Goal: find among 10 crystals that contain bismuth a crystal whose bulk modulus is 34.7 GPa, within 2.0 GPa. Each candidate was calculated separately with MACE-MPA-0 in MACE.

Values of formation energy for all candidates were available from earlier calculations:

| candidate | structure | formation energy (eV/atom) |
|---|---|---|
| Al8Bi3Sb3P2 | P3m1 | -0.112 |
| LuYBiSb | R3m | -0.960 |
| GaInBi2 | P3m1 | 0.028 |
| ScGa2BiO6 | R3 | -2.192 |
| BiSb7 | R3m | 0.002 |
| GeBiSbTe4 | C2/m | -0.037 |
| ScNiBi | half-Heusler | -0.628 |
| Bi6Sb2AsPCl2O8 | P1 | -1.049 |
| GaIn2BiSb2 | Imm2 | -0.072 |
| GaNi2Bi | Pmn2_1 | -0.129 |

Earlier results for crystals that contain bismuth showed that those with a higher formation energy mostly have a lower bulk modulus. This guided the choice of candidates.

The first candidate was GaIn2BiSb2, and its bulk modulus came out as 40.5 GPa. The value was above the target. We moved to a higher formation energy and took GaInBi2 (0.028 eV/atom), which gave 34.0 GPa. This was the crystal we were looking for, so the search ended after two runs.